Calculations with PBEsol in CP2K 2026.2, carried out for one candidate at a time, are used to find which of 11 crystals that contain sodium has an effective hole mass of 2.65 mₑ within 0.20 mₑ.

Values of band gap for the candidates, obtained in earlier calculations, are collected in the table below.

| candidate | band gap (eV) |
|---|---|
| NaReO4 (I4_1/amd) | 4.1 |
| NaLaZrHfO6 (Cm) | 3.9 |
| NaPdPSe4 (I4/mcm) | 0.6 |
| NaLaHf2O6 (Imm2) | 4.1 |
| NaLaSn2O6 (I-42m) | 1.5 |
| Ba2NaClO6 (Fm-3m) | 0.9 |
| Na2NbBiO6 (R-3) | 0.9 |
| NaZnP (half-Heusler) | 0.5 |
| Na4WMoO8 (F-43m) | 4.5 |
| NaLiIn2Te4 (I422) | 0.4 |
| KNaTe (P4/nmm) | 1.9 |

Among crystals that contain sodium, a larger band gap has in earlier results mostly gone together with a larger effective hole mass, and the selection follows this relation.

For the first candidate, Na4WMoO8, the calculation gives 4.50 mₑ. As the result exceeds the target, the next candidate has a smaller band gap. This is KNaTe, at 1.9 eV, which gives 0.65 mₑ. Since the result is too low, NaReO4 is chosen next for its larger band gap (4.1 eV). Its calculation yields 2.65 mₑ. This crystal is therefore the one sought, and the search ends.